### Screening crystals of four elements by formation energy

This section looks for a formation energy of -1.205 eV/atom among 14 crystals of four elements, with a tolerance of 0.060 eV/atom. Calculations use PBE in VASP and are done one by one. For each candidate, the mean atomic mass is known in advance. The values are:

| candidate | mean atomic mass (u) |
|---|---|
| MgHg3Te2S2 (P3m1) | 118.17 |
| Dy3AlFeS7 (P6_3) | 66.23 |
| ScAl2InN4 (I-4) | 33.72 |
| Sc2GaIn3N6 (Cm) | 49.01 |
| CaLaGaO4 (I4mm) | 44.67 |
| Ba2NaLiBi2 (P-62m) | 120.42 |
| Ga2In2SeS3 (Pm) | 68.03 |
| Ca2GaNiGe2 (Pnnm) | 58.97 |
| Nd2In16Ni4Pt3 (Cmmm) | 117.82 |
| KPb2IO6 (Fm-3m) | 67.64 |
| Sc2AlGaN4 (Pm) | 30.33 |
| TiNbVN3 (P-6m2) | 38.96 |
| MnIn2Ir5B2 (P4/mbm) | 126.73 |
| TiPbSO2 (P4/mmm) | 63.83 |

Earlier data on crystals of four elements show a trend. A higher mean atomic mass mostly comes with a higher formation energy.

A first calculation on Nd2In16Ni4Pt3 gives -0.342 eV/atom. The value is above the target, so we pick a lower mean atomic mass. KPb2IO6 has 67.64 u and gives -0.836 eV/atom. Too high. Next is Sc2GaIn3N6, whose mean atomic mass is lower at 49.01 u. The result is -0.425 eV/atom. Sc2GaIn3N6 did not follow the expected trend. Its result moved away from the target, so the mean atomic mass does not explain everything. The search continues. To bring the value down, a crystal with a lower mean atomic mass is chosen. This is Sc2AlGaN4 (30.33 u), which gives -1.245 eV/atom. This meets the target of -1.205 eV/atom. The search ends here.